Suppose we need Ge2BiSb3Te8 (Pm) with a volume per atom of 31.720 Å³, within 0.040 Å³. Which biaxial strain in the (001) plane achieves this? Calculations with rev-vdW-DF2 in VASP will tell. Calculations are available only at the following settings: -0.75, 0, +0.75 and +1.5 %.

To start, we try 0 %, which gives 31.592 Å³. The value so far is too low. Because stretching a crystal usually gives it more volume, the next setting should lie on the side this indicates, so we try +0.75 %. It gives 31.808 Å³. The settings 0 % and +0.75 % are neighbours, and the target of 31.720 Å³ lies between their results, yet neither result is close enough. The nearer one is +0.75 %, with 31.808 Å³. A straight line between the two results reaches the target at about +0.44 %.